We search 10 crystals of space group P3m1 for a minimum direct gap of 0.30 eV, within 0.06 eV, calculating one candidate at a time with LDA in CP2K. Structural relaxation was done separately, with rev-vdW-DF2, before these calculations.

Each candidate's mean atomic mass is known beforehand and is given here.

```
candidate,mean atomic mass (u)
CdGeSb2Se5,91.5
ScBN2,20.9
ScGe2SbTe5,105.6
GeBi3SbTe7,142.9
GeBi2Sb2Te7,135.6
ScAl2BN4,20.7
MoTeSe,100.8
ScGe2SbS5,52.5
AlBCO,16.5
Al2GaBN4,23.8
```

The choice is guided by earlier results for crystals of space group P3m1, in which a higher mean atomic mass mostly coincides with a smaller minimum direct gap.

Starting with ScAl2BN4, the result is 1.00 eV. This lies above the target. With its higher mean atomic mass of 52.5 u, ScGe2SbS5 is calculated next and gives 0.78 eV. A linear estimate from the last two results places the target near a mean atomic mass of 121.9 u. The closest remaining candidate is GeBi2Sb2Te7, at 135.6 u, with 0.23 eV. The result falls short of the target. The next candidate therefore has a lower mean atomic mass: MoTeSe (100.8 u), which gives 0.30 eV. This crystal meets the target of 0.30 eV within the tolerance, and the search stops.